At which pressure does Ti2TaNbCo8 (R3m) attain a lattice parameter c of 22.87 Å, within 0.01 Å? PET-OMat-S calculations in UPET address this. We considered exclusively the values 0, 2.5, 5 and 7.5 GPa.

A first calculation at 5 GPa returns 22.95 Å. At this stage the result is too high. It is known that pressure usually shortens the lattice parameters. The search therefore moves to 7.5 GPa, which yields 22.87 Å. Agreement with the target of 22.87 Å is within the tolerance, which concludes the search after two runs.